### Finding a crystal with a chosen density of states near the Fermi level among crystals that contain ruthenium

The search looks among 10 crystals that contain ruthenium for one with a density of states near the Fermi level of 0.87 states/eV per atom, to within 0.03 states/eV per atom. Candidates are calculated one after the other with PBE in VASP 6.6.1. The candidates and their mean nearest-neighbour distance, as found in earlier calculations, are as follows.

| candidate | mean nearest-neighbour distance (Å) |
|---|---|
| Sr2NbRuO6 (P4/mmm) | 2.14 |
| PtRu3 (Cu3Au type) | 2.72 |
| TaNi2Ru (P4/mmm) | 2.63 |
| NiIrRuSi6 (P3m1) | 2.41 |
| CuRu2 (P4/mmm) | 2.50 |
| Ru6Si2B (P-62m) | 2.35 |
| RuMo2 (fluorite) | 2.59 |
| Al3CoNiRu (P3m1) | 2.50 |
| BaCaRu2O6 (P4/mmm) | 2.14 |
| Ti2Cu3RuW2 (I4mm) | 2.59 |

Among crystals that contain ruthenium, a larger mean nearest-neighbour distance has mostly gone with a higher density of states near the Fermi level in earlier results, and the search uses this as a guide. The first candidate is NiIrRuSi6, with a density of states near the Fermi level of 0.38 states/eV per atom. Since the value is too low, the search turns to a larger mean nearest-neighbour distance, choosing TaNi2Ru (2.63 Å). It gives 0.88 states/eV per atom. That matches the target of 0.87 states/eV per atom, and the search stops with this crystal.